Solution: a crystal among crystals that contain magnesium with a set formation energy

Which of 13 crystals that contain magnesium has a formation energy of -0.54 eV/atom, within 0.10 eV/atom? The formation energy is calculated with PBEsol in Quantum ESPRESSO, one candidate at a time.

The volume per atom of the candidates, from earlier calculations, is as follows.

```
candidate           volume per atom (Å³)
MgHfTiPbO6 (F-43m)                 12.46
MgCdTeS (P3m1)                     28.54
MgZn3Hg2Se6 (Cm)                   24.99
MgGeP2 (I-42d)                     21.90
Mg2Cd2SeS3 (P3m1)                  24.50
Mg3Te2S (P-3m1)                    22.85
Li2MgGeO4 (C2/m)                    8.81
MgZnCdS3 (C222_1)                  22.05
BaMgZrHfO6 (Pmmm)                  13.87
SrMgHfTiO6 (Pmm2)                  13.04
MgAg (R-3m)                        18.11
MgZnO2 (P3m1)                      11.83
MgCdAsI (R3m)                      32.31
```

Earlier results for crystals that contain magnesium show that those with a larger volume per atom mostly have a higher formation energy. This guides the choice. First, MgCdTeS is calculated. The result is -0.73 eV/atom. This is too low, so the next candidate should have a larger volume per atom: MgCdAsI, with 32.31 Å³. It gives -0.47 eV/atom. Its value matches the target of -0.54 eV/atom within the tolerance, and the search stops after two runs.